**Searching crystals of space group P4/nmm that contain bismuth for a target maximum zone-centre phonon frequency without LO shift**

In this exercise, the maximum zone-centre phonon frequency without LO shift of 11 crystals of space group P4/nmm that contain bismuth is calculated one candidate at a time, using PBEsol in VASP, until one comes within 8 cm⁻¹ of 359 cm⁻¹. The following table gives the bulk modulus for each candidate, as found in earlier calculations.

| candidate | bulk modulus (GPa) |
|---|---|
| NaMgBi | 25.9 |
| MgInBi | 34.5 |
| NbSiBi | 126.4 |
| KMgBi | 21.7 |
| CsMgBi | 17.2 |
| CsZnBi | 15.7 |
| KCdBi | 22.1 |
| MgTlBi | 31.5 |
| RbMgBi | 19.8 |
| TaSiBi | 128.2 |
| LiMgBi | 37.1 |

Earlier results for crystals of space group P4/nmm that contain bismuth show that those with a higher bulk modulus mostly have a higher maximum zone-centre phonon frequency without LO shift, and we use this to guide the choice.

We start with NaMgBi. Its maximum zone-centre phonon frequency without LO shift is calculated to be 261 cm⁻¹.

The result is below the target, so we move to a crystal with a higher bulk modulus. We choose LiMgBi (37.1 GPa), which gives 332 cm⁻¹.

To bring the value up, we pick a crystal with a higher bulk modulus: NbSiBi, at 126.4 GPa. This gives 364 cm⁻¹.

That is within the tolerance, so the search ends here after three runs.